# Search over thickness of a film with (100) faces for a chosen mean nearest-neighbour distance of AlCu (C2/m)

The mean nearest-neighbour distance of AlCu (C2/m) depends on the thickness of a film with (100) faces. The aim is a value of 2.459 Å, within 0.001 Å. The runs use SevenNet-0 in SevenNet. Calculations are available only at 4, 8.9, 13.9 and 18.9 Å.

Run 1 is at 4 Å and gives 2.433 Å. The first run used an extreme setting. Its value was too low. Only settings on one side remain. The next run uses 13.9 Å. It gives 2.455 Å. Further in the same direction lies 18.9 Å. The run there gives 2.459 Å. This is within the tolerance. The search ends here.

The following table repeats the runs from the text. Their order matches the order in which they were made.

| thickness (Å) | mean nearest-neighbour distance (Å) |
|---|---|
| 4 | 2.433 |
| 13.9 | 2.455 |
| 18.9 | 2.459 |